# Search over biaxial strain in the (0001) plane for a set density in LaCuO2 (R-3m)

The question is at what biaxial strain in the (0001) plane the density of LaCuO2 (R-3m) reaches 5.257 g/cm³, to within 0.009 g/cm³. It is answered by calculations with MACE-MPA-0 in MACE. Worth bearing in mind that runs are limited to -1.5, -0.75, 0, +0.75 and +1.5 %.

The first run, at 0 %, gives 5.283 g/cm³. +1.5 % was chosen next because stretching a crystal usually lowers its density and the last value was too high. It comes out at 5.188 g/cm³. On a straight line through the last two results, the target would lie at about +0.41 %. The nearest setting to hand is +0.75 %. It gives 5.236 g/cm³. Neither 0 % nor +0.75 % is close enough, although 5.257 g/cm³ lies between their results and no setting exists in between. The nearer of the two is +0.75 %, at 5.236 g/cm³. A linear estimate gives roughly +0.41 % for the target.

Table of runs below, listed in the order they were carried out.

| strain (%) | density (g/cm³) |
|---|---|
| 0 | 5.283 |
| 1.5 | 5.188 |
| 0.75 | 5.236 |